# Finding the share of Al replaced by Zn that gives AlGaO3 (R-3) a chosen distance to the site's neighbours

At which share of Al replaced by Zn does the distance to the site's neighbours of AlGaO3 (R-3) reach 2.069 Å, within 0.001 Å? This section answers the question with PBE calculations in the unnamed plane-wave code. The runs can only be made at the following settings: 0, 7.14, 12.5 and 25 %.

A first calculation at 7.14 % yields 2.063 Å.

This is too low, and a single run does not show which way to go. So a second run is made at 0 %. It gives 1.933 Å.

This took us further from the target. A run on the other side, at 25 %, yields 2.070 Å.

This meets the tolerance, and the search finishes.

Between the runs, an interpolation gives about 22.45 % as the point where the value equals 2.069 Å exactly.